Using PBEsol in Quantum ESPRESSO 7.5, we calculated the effective hole mass for one candidate at a time in order to find which of 12 crystals that contain nitrogen reaches 1.113 mₑ within 0.030 mₑ.

Earlier calculations provide the minimum direct gap of each candidate. These are collected in the following table.

```
candidate           minimum direct gap (eV)
YAl2GaN4 (P2/m)                         1.4
YAl3N4 (C2/m)                           1.8
ScAlGa2In2N6 (Cm)                       1.5
YAl4BN6 (P3m1)                          2.1
NaSbN2 (R-3m)                           1.9
Sc2Ga3InN6 (P-3m1)                      1.7
Sc5InN6 (P2/m)                          0.5
ZnSiN2 (Pna2_1)                         3.6
YInN2 (Cmmm)                            1.0
YAlN2 (P4/mmm)                          0.5
CdN2 (Pna2_1)                           0.8
Sc4Al3N7 (Cm)                           1.2
```

The selection relied on a trend seen in earlier results for crystals that contain nitrogen, in which a larger minimum direct gap usually accompanies a larger effective hole mass.

For the first candidate, NaSbN2, the calculation gave 1.736 mₑ.

Since the value was too high, CdN2 was calculated next, its minimum direct gap of 0.8 eV being smaller. The result was 1.125 mₑ.

This crystal thus satisfies the target of 1.113 mₑ and concludes the search.